A crystal with a formation energy of -0.95 eV/atom within 0.07 eV/atom is sought among 11 crystals of space group C2/m that contain sulfur. The calculations, performed one candidate at a time, employ PBEsol in VASP. The candidates and their known mean atomic mass are listed as follows.

```
candidate     mean atomic mass (u)
Hg8Te4Se3S                  149.01
Pb8Te4Se3S                  152.31
Ca5SeS4                      40.76
NaLi2Y3S6                    41.33
Ag2SbPS4                     62.09
KHgS                         90.58
Zn2SeS                       60.45
CsK2La3S6                    68.35
GeSnSeS3                     61.08
Ba3Nb4Pb3S16                 73.78
Sb4Te3Se2S                  105.98
```

For crystals of space group C2/m that contain sulfur, prior data suggest that the mean atomic mass and the formation energy rise together: a higher mean atomic mass mostly coincides with a higher formation energy. This relation is used to guide the search.

The first candidate is NaLi2Y3S6, with a calculated formation energy of -1.89 eV/atom.

The result being too low, the search proceeds to KHgS, whose mean atomic mass of 90.58 u is higher. It returns -0.68 eV/atom.

From a straight line through the last two results, a mean atomic mass of about 79.59 u is expected to meet the target. The remaining candidate nearest to this is Ba3Nb4Pb3S16, at 73.78 u, giving -1.03 eV/atom.

Based on the results obtained so far and the rule guiding the search, the desired crystal would be expected to have a mean atomic mass between 73.78 u and 90.58 u. None of the remaining candidates falls within this interval, so the search concludes without a match after three runs. The closest result was that of Ba3Nb4Pb3S16, at -1.03 eV/atom.